# Setting the Young's modulus of Pd4SiGe3 (P2_1/m) through the share of Pd replaced by Ni

At what share of Pd replaced by Ni does the Young's modulus of Pd4SiGe3 (P2_1/m) reach 124.84 GPa, to within 1.00 GPa? This is answered with a series of PET-OMat-S calculations in UPET 0.3.1. The permitted settings are fixed at 25, 62.5, 75 and 100 %, and no other values can be requested.

At 100 %, the initial run yields 145.82 GPa.

The first run used a setting at the end of the available range, and its result was too high. Only settings on one side therefore remain, and the next to try is 75 %, which gives 134.45 GPa.

Drawing a straight line through the two most recent points suggests about 54 %. The closest setting that can be used is 62.5 %, yielding 124.56 GPa.

That is within the tolerance of the target value, and no further runs are needed.

Each run discussed in this section appears in the table below, listed in the order in which it was made.

\begin{tabular}{lr}
\hline
share replaced (\%) & Young's modulus (GPa) \\
\hline
100 & 145.82 \\
75 & 134.45 \\
62.5 & 124.56 \\
\hline
\end{tabular}